This section determines the pressure at which the band gap of SrCaTiSnO6 (Pmmm) reaches 3.10 eV, within 0.01 eV, using PBEsol calculations in GPAW 26.7.0. Calculations are available only at the settings 0, 2.5, 5, 7.5 and 10 GPa.

Starting at 0 GPa, the calculation returns 2.92 eV. The value from the first run, made at the end of the available range, is too low. The search accordingly moves to the settings that remain on one side, beginning with 5 GPa, which gives 3.02 eV. The last two runs, joined by a straight line, point to roughly 9.0 GPa. At 10 GPa, the closest setting that can be used, the result is 3.10 eV. The result therefore matches the target of 3.10 eV within the tolerance, and no further runs are needed.

The following table gives all runs in the order in which they were carried out.

```
pressure (GPa),band gap (eV)
0,2.92
5,3.02
10,3.10
```